We looked for the biaxial strain in the (001) plane at which the mean nearest-neighbour distance of AlAgSe2 (I-42d) comes to 2.4955 Å, allowing a tolerance of 0.0006 Å. Each run used SevenNet-l3i5 in SevenNet. Bear in mind that we can only look at -1, -0.5, 0, +0.5 and +1 %, since those are the settings for which runs can be done here.

Starting from −1 %, the first result is 2.4842 Å. The value so far is too low. Since stretching a crystal usually moves its atoms apart, the next setting to try is −0.5 %, which gives 2.4870 Å. A straight line through the last two runs reaches the target at about +1.02 %. The nearest available setting is +1 %, which gives 2.4953 Å. That meets the target within the tolerance, which ends the search after three runs.